Screening crystals that contain titanium for a given elastic constant C33

The task is to find, among 12 crystals that contain titanium, a crystal with an elastic constant C33 of 147.16 GPa, within 20.00 GPa. We calculate the elastic constant C33 for one candidate after another, with PET-MAD-S 1.6 in UPET 0.3.1.

For reference, we list the formation energy of each candidate. These values come from earlier calculations.

```
candidate	structure	formation energy (eV/atom)
TiNbC2	P4/mmm	-0.897
TiSi2C3	P6_3mc	-0.260
TiRu2W	P4/mmm	-0.333
TiRuWC	P-6m2	-0.415
TiTa2Nb2Ru5	P4/mmm	-0.421
TiAl6W	P4/mmm	-0.328
TiRuC	P-62m	-0.396
Hf2Ti3C5	R-3m	-1.047
TiAl5	P-3m1	-0.061
TiNb5N6	P-6m2	-1.440
Zr2TiN	P6_3/mmc	-0.922
TiVZn6	P4/mmm	-0.170
```

To choose among the candidates, we use a trend seen in earlier results for crystals that contain titanium: those with a higher formation energy mostly show a lower elastic constant C33.

Our starting candidate is TiRu2W. Its elastic constant C33 turns out to be 335.61 GPa. That lies above the target, so we look for a higher formation energy. The choice is TiAl5, whose formation energy is -0.061 eV/atom, and the result is 165.82 GPa. That matches the target of 147.16 GPa, so this is the crystal we wanted, and the search is complete after two runs.